Goal: the pressure at which the minimum direct gap of Mg2FeH6 (Fm-3m) reaches 1.813 eV, within 0.006 eV. Calculations with PBEsol in VASP 6.6.1 answer this. The available settings are limited to 0, 5, 10 and 20 GPa.

Run 1 at 0 GPa gives 1.775 eV. Since the first run, at an extreme setting, came out too low, settings on only one side are left. Next: 5 GPa, giving 1.812 eV. This is close enough to the target, and the search ends after two runs.